# Determination of the pressure at which GaAlN2 (P4/mmm) attains a target lattice parameter c

For GaAlN2 (P4/mmm), the pressure giving a lattice parameter c of 4.12 Å, with a tolerance of 0.01 Å, was searched for. The calculations were carried out at the PET-OMat-S level using UPET 0.3.1. For this search, computations are limited to the settings 0, 5, 10 and 20 GPa.

The first run, at 0 GPa, gave 4.18 Å. So far the result is too high. It is known that pressure usually shortens the lattice parameters. Accordingly, 5 GPa is chosen as the next setting, and 4.15 Å is obtained. A straight line through the last two runs reaches the target at about 10.0 GPa. The nearest available setting, 10 GPa, was used next and gave 4.12 Å. The tolerance is met, and the search is concluded with three runs in total.

In the table below, each run described above is given in the order of execution.

```
pressure (GPa)  c (Å)
0                4.18
5                4.15
10               4.12
```